Among 11 crystals that contain antimony, one with a maximum zone-centre phonon frequency without LO shift of 247 cm⁻¹ within 10 cm⁻¹ is sought. Each candidate is calculated separately using PBEsol in VASP. The following table gives the known mean atomic mass of every candidate.

| candidate | mean atomic mass (u) |
|---|---|
| RbCaSb (P4/nmm) | 82.44 |
| GaBSb2 (P-4m2) | 81.01 |
| Sb4Te3S3 (Cm) | 96.60 |
| GaIn5SbP5 (P3m1) | 76.70 |
| GaIn2Sb2As (P3m1) | 102.97 |
| Li2RuSb2 (Cmcm) | 71.69 |
| AlSbAs2 (P-4m2) | 74.65 |
| Ba2InSbO6 (Fm-3m) | 60.72 |
| Al2GaInSb4 (Amm2) | 90.69 |
| GaIn2Sb3 (I-4m2) | 110.77 |
| FeNiSb (half-Heusler) | 78.77 |

For crystals that contain antimony, earlier results indicate that the maximum zone-centre phonon frequency without LO shift is mostly lower when the mean atomic mass is higher. This rule guided the next choice.

Starting with Al2GaInSb4, the calculated maximum zone-centre phonon frequency without LO shift is 317 cm⁻¹. Because the result is too high, GaIn2Sb2As is calculated next, as its mean atomic mass of 102.97 u is higher. It gives 211 cm⁻¹. A straight line through the last two results puts the target at a mean atomic mass of about 98.80 u. Of the candidates left, Sb4Te3S3 comes nearest, with 96.60 u, and it gives 247 cm⁻¹. This is the crystal being searched for, and the search ends after three runs.